**A search through crystals of three elements for a specific volume per atom**

Out of 13 crystals of three elements, the goal is one with a volume per atom of 9.83 Å³, within 0.90 Å³. Candidates are calculated one after another with SevenNet-l3i5+D3(BJ) in SevenNet.

The table below gives the known mean atomic mass of each candidate.

```
candidate	mean atomic mass (u)
Na3SbTe4 (I-43m)	87.6
Rb3TaO8 (I-42m)	47.1
In4Se3S (R3m)	91.0
ZrTiO4 (C2)	33.8
TaAlO4 (C2/m)	45.3
MgZn7O8 (R3m)	38.1
HfSn4Se10 (P-3m1)	96.2
MgZnO2 (C2/c)	30.4
GaIn4Sb5 (I-4)	113.8
CsGeCl3 (R3m)	62.4
MgTi2O5 (Cmcm)	25.0
Co4SiGe3 (R3)	60.2
Pb2I3Br (P3m1)	145.8
```

For crystals of three elements, previous results suggest that the mean atomic mass and the volume per atom tend to rise together. So a candidate with a higher mean atomic mass is likely to have a larger volume per atom as well.

I started with Pb2I3Br, which gives 40.38 Å³. We are above the target, so I chose MgZn7O8, which has a lower mean atomic mass (38.1 u). The calculation gives 12.11 Å³. A straight line through the last two results puts the target at a mean atomic mass of about 29.4 u. Of the remaining candidates, MgZnO2 comes nearest (30.4 u), and it gives 9.65 Å³. With 9.65 Å³, MgZnO2 is close enough to 9.83 Å³. The search needed three runs.